## Searching among crystals of space group Cm that contain phosphorus for a crystal with a given effective hole mass

Question: which of these 10 crystals of space group Cm that contain phosphorus reaches an effective hole mass of 0.263 mₑ, within 0.008 mₑ? I answer it by calculating candidates one by one with mBJ in VASP. I took the crystal structures from earlier relaxations with PBE.

Earlier calculations give the band gap of each candidate, as listed below.

```
candidate      band gap (eV)
Ga4SbAsP2              0.897
Al2Ga4As3P3            1.841
AlIn3Sb2P2             0.744
Al5Sb2As2P             1.540
In2SbP                 0.333
Al3Ga2InP6             2.324
Al2GaIn2P5             2.378
Al3InSb2P2             1.446
Ga5Sb2As2P             0.780
Al4Ga3InAs2P6          2.043
```

In earlier results for crystals of space group Cm that contain phosphorus, the effective hole mass is mostly larger when the band gap is larger. This tells me which candidate to try.

1. I begin with Al5Sb2As2P and get an effective hole mass of 0.371 mₑ.
2. To bring the value down I need a smaller band gap, so I calculate AlIn3Sb2P2 (0.744 eV) and find 0.169 mₑ.
3. A linear estimate from the last two results gives a band gap of about 1.114 eV. The closest remaining candidate is Ga4SbAsP2 (0.897 eV), which yields 0.205 mₑ.
4. To bring the value up I need a larger band gap, so I calculate Al3InSb2P2 (1.446 eV) and find 0.263 mₑ.

That matches the target of 0.263 mₑ within the tolerance, so I stop here.